Share of As replaced by Sb and the density of SnAs (rock salt)

The aim is to find the share of As replaced by Sb at which the density of SnAs (rock salt) reaches 7.10 g/cm³, within 0.01 g/cm³. This is determined by calculations with PET-OMAD-S in UPET. The admissible settings for a run are limited to 0, 25, 50, 75 and 100 %.

Starting at 25 %, the calculation gives 6.94 g/cm³. Since the value is too low and its dependence on the setting is not yet known, a further run is made at 0 %. It gives 6.91 g/cm³. The last step went the wrong way, so the next run is made on the other side, at 50 %. It gives 6.98 g/cm³.

The change was in the right direction but insufficient. Continuing to 75 % gives 7.03 g/cm³. The next run continues in the same direction, to 100 %, as the last step did not go far enough. It gives 7.10 g/cm³. The result 7.10 g/cm³ at 100 % meets the target, and the search ends after five runs.